The target is a defect formation energy of 2.101 eV, with a tolerance of 0.070 eV, among 17 tellurium vacancies. Each candidate is calculated separately with PBE+D3(BJ) in GPAW.

Earlier calculations give the maximum shift of a host atom for every candidate, listed below.

| candidate | crystal structure | defect | max. shift of a host atom (Å) |
|---|---|---|---|
| TaMoTeS3 | P3m1 | Te vacancy, cell of 23 atoms | 0.07 |
| GaIn3Te2Se2 | P3m1 | Te vacancy (site 1 of 2), cell of 31 atoms | 0.38 |
| VMoTe3S | P3m1 | Te vacancy (site 2 of 3), cell of 23 atoms | 1.78 |
| W3MoTe8 | Pm | Te vacancy (site 1 of 8), cell of 23 atoms | 0.32 |
| HfSiTe | P4/nmm | Te vacancy, cell of 23 atoms | 0.04 |
| TaNbTe4 | P-6m2 | Te vacancy (next to 3 Nb), cell of 23 atoms | 0.44 |
| Ga2TeSe | Cm | Te vacancy (site 2 of 3), cell of 35 atoms | 0.59 |
| Zr2TeSeS2 | P3m1 | Te vacancy, cell of 23 atoms | 0.36 |
| Ga3InTe4 | P3m1 | Te vacancy (site 1 of 4), cell of 31 atoms | 0.38 |
| Mo4Te2Se3S3 | Pm | Te vacancy (site 1 of 2), cell of 23 atoms | 0.10 |
| Hf2TeS3 | P3m1 | Te vacancy, cell of 23 atoms | 0.07 |
| WTeS | P-6m2 | Te vacancy, cell of 23 atoms | 0.19 |
| Bi4Te3S3 | Cm | Te vacancy (next to 6 Bi), cell of 29 atoms | 0.42 |
| HfTe2 | CdI2 type | Te vacancy, cell of 26 atoms | 0.28 |
| HfTiTe4 | P-3m1 | Te vacancy (next to 3 Hf), cell of 23 atoms | 0.08 |
| Ga4Te2SeS | P3m1 | Te vacancy (site 1 of 2), cell of 31 atoms | 0.31 |
| WMo3Te2Se6 | P3m1 | Te vacancy (site 2 of 2), cell of 35 atoms | 0.06 |

The choice follows a trend seen in earlier results for tellurium vacancies: those with a larger maximum shift of a host atom mostly have a lower defect formation energy.

The search begins with the Te vacancy in HfTe2, which gives 1.822 eV.

To bring the value up, the next candidate has a smaller maximum shift of a host atom: the Te vacancy in HfTiTe4 (0.08 Å). The result is 3.267 eV.

Linearly, the last two results point to a maximum shift of a host atom near 0.24 Å. The next candidate is the Te vacancy in WTeS, whose maximum shift of a host atom of 0.19 Å is nearest, and it gives 1.920 eV.

A straight line through the last two results puts the target at a maximum shift of a host atom of about 0.18 Å. Of the remaining candidates, the Te vacancy in Mo4Te2Se3S3 comes closest with 0.10 Å, and it gives 2.137 eV.

This is close enough to 2.101 eV, and the search ends here after four runs.